A target ionisation energy among films that contain germanium

Which of 11 films that contain germanium has an ionisation energy of 7.16 eV, within 0.10 eV? The ionisation energy is calculated with PBE in Quantum ESPRESSO 7.5, one candidate at a time.

Previous work has computed the band gap for each candidate. The table collects these values.

| candidate | crystal structure | film | band gap (eV) |
|---|---|---|---|
| Si2GeC(11-20) | R3m | 3.6 Å | 0.9 |
| CsRbGeF6(110) | F-43m | 12.7 Å | 5.8 |
| Ge3Sn(11-20) | P3m1 | 4.2 Å, H-capped | 2.4 |
| GeTe(11-20) | – | 13 Å, Ge at the surface | 0.7 |
| Ge2SnTe3(11-20) | – | 13 Å, Sn at the surface | 0.2 |
| GeSnO4(100) | P-42_1m | 4.7 Å | 2.2 |
| SrMoGeO6(11-20) | P312 | 7.7 Å | 1.5 |
| Si5Ge2C(100) | I-4 | 5.3 Å | 0.6 |
| Ag2GeS3(010) | Cmc2_1 | 7.0 Å | 1.2 |
| LiGeBO4(100) | I-4 | 6.8 Å | 3.4 |
| Ge15Sb2N18(0001) | – | 8 Å, Sb at the surface | 0.7 |

In earlier results for films that contain germanium, those with a larger band gap mostly had a higher ionisation energy. This rule shapes which candidate comes next.

The first calculation is for Si2GeC(11-20). It yields 5.01 eV.

The result is too low. The next pick is LiGeBO4(100), with a larger band gap of 3.4 eV. It returns 7.13 eV.

This crystal matches 7.16 eV closely enough. The search is over.